Looking for the strain along [010] under uniaxial stress that gives SnSiO4 (C2) the wanted uniaxial stress

Goal for SnSiO4 (C2): find the strain along [010] under uniaxial stress at which its uniaxial stress reaches 0.427 GPa, within 0.040 GPa. We calculate this with PBEsol in VASP 6.6.1. The available settings are limited to -1.5, -0.75, +0.75 and +1.5 %, and the answer must be sought among these.

The first run, at -0.75 %, gives -0.239 GPa. With the value too low and knowing that more stretching needs more tensile stress, we step over to +0.75 %. That run gives 0.197 GPa. A straight line through the last two runs hits the target at about +1.54 %. The nearest available setting is +1.5 %, which gives 0.429 GPa. Close enough to 0.427 GPa, so we're done.